Using MACE-MPA-0 in MACE, we work through 12 crystals that contain boron, one at a time, in search of a minimum optical phonon frequency of 88.18 cm⁻¹ within 4.00 cm⁻¹.

The table below collects the bulk modulus of every candidate from earlier calculations.

| candidate | structure | bulk modulus (GPa) |
|---|---|---|
| GaBAsN | P3m1 | 94 |
| MnMoB2 | I-4m2 | 280 |
| InBSbAs | Pmm2 | 56 |
| Al5BSb6 | P3m1 | 58 |
| InBSbAs | R3m | 56 |
| AlGa2BSb4 | Pm | 58 |
| MnFeB2 | Pmc2_1 | 197 |
| Fe2Co21B6 | Fm-3m | 227 |
| InBSbN | R3m | 62 |
| AlGa2BAs4 | Pm | 70 |
| AlGaBP3 | P3m1 | 92 |
| NbMoB4 | Pmmm | 268 |

Earlier results establish a rule that holds for crystals that contain boron: the bulk modulus and the minimum optical phonon frequency mostly rise together. This rule steers the search. The first candidate is MnFeB2, and its minimum optical phonon frequency comes out as 155.94 cm⁻¹. The value exceeds the target, so we move to InBSbAs (Pmm2), whose bulk modulus of 56 GPa is lower. It gives 60.54 cm⁻¹. A linear estimate from the last two results places the target near a bulk modulus of 97 GPa. The nearest remaining candidate is GaBAsN (94 GPa), which yields 102.21 cm⁻¹. We continue with InBSbN, whose bulk modulus is lower at 62 GPa, because the last result is too high. This yields 65.16 cm⁻¹. A straight line through the last two results puts the target at a bulk modulus of about 82 GPa. Of the remaining candidates, AlGaBP3 comes closest, with 92 GPa, and gives 86.95 cm⁻¹. The value lies within the tolerance, so this is the crystal in question and no further candidates need checking.